We search 11 crystals of two elements for one with a minimum direct gap of 9.029 eV within 0.100 eV, calculating minimum direct gap with G0W0@PBE in VASP for one candidate at a time. Geometries were taken from a preceding r2SCAN+D3(BJ) relaxation.

For guidance, the already known mean atomic mass of the candidates is tabulated below.

```
candidate,structure,mean atomic mass (u)
PBr3,P6_3,68
ZrSe2,P2_1/c,83
TeI,C2/m,127
SnSe2,CdI2 type,92
PCl2,P-1,34
HCl,Cmc2_1,18
InSe,P6_3/mmc,97
TeBr,C2/m,104
ZrSe2,CdI2 type,83
SiSe2,Ibam,62
CuI,P-3m1,95
```

For crystals of two elements, a smaller minimum direct gap is mostly found together with a higher mean atomic mass, according to earlier results. Candidates are chosen accordingly.

1. Starting with TeI, the minimum direct gap is 1.565 eV.
2. The result is too low. Next is a crystal with a lower mean atomic mass: PCl2, with 34 u. It gives 4.692 eV.
3. The last value lies below the target. Moving to a lower mean atomic mass, HCl (18 u) is calculated, and 8.976 eV is obtained.

The target of 9.029 eV is met by HCl, with 8.976 eV, after three runs in total.